Searching films that contain titanium for a wanted electron affinity

The task is to find, among 16 films that contain titanium, a crystal with an electron affinity of 4.059 eV give or take 0.100 eV. We work through the candidates one by one, using PBEsol in GPAW 26.7.0. For each candidate, the band gap is already known from earlier calculations. The values are collected in the following table.

| candidate | crystal structure | film | band gap (eV) |
|---|---|---|---|
| TiSiO4(100) | Cmmm | 15.6 Å | 1.0 |
| ZrTiO4(010) | P2_1/m | 3.6 Å | 3.6 |
| TiO2(001) | P4_2/mnm | 8.8 Å | 2.4 |
| Cs2TiCl6(111) | Fm-3m | 5.9 Å | 2.4 |
| TiPdSi2(010) | Pmc2_1 | 4.8 Å | 0.2 |
| TiMoN2O2(001) | C2/m | 18.9 Å | 1.3 |
| Ti3Zn2O8(0001) | R-3m | 9.4 Å | 2.5 |
| BaSrTiO4(100) | I4mm | 9.8 Å | 1.7 |
| Sr2TiSnO6(100) | I4/m | 5.6 Å | 3.1 |
| Rb2TiCl6(111) | Fm-3m | 11.4 Å | 2.2 |
| HfTiTeO3(001) | – | 7 Å, Te at the surface | 0.5 |
| MgTiBi2O6(11-20) | R-3 | 8.5 Å | 1.6 |
| Sr2HfTiO6(100) | I4/m | 5.6 Å | 3.6 |
| TiAg4S4(100) | I-42m | 8.8 Å | 0.5 |
| MgTiNi2Bi2(11-20) | R3m | 4.3 Å | 0.3 |
| TiS2(110) | I-42d | 7.6 Å | 1.1 |

When choosing among films that contain titanium, it helps that a larger band gap has mostly gone with a smaller electron affinity in earlier results for such crystals. We let this guide the search.

Our first calculation is for Rb2TiCl6(111), with a result of 4.452 eV.

That is too high, so next we take a crystal with a larger band gap: TiO2(001), whose band gap is 2.4 eV. It gives 3.992 eV.

This is the crystal that meets the target, found after two runs.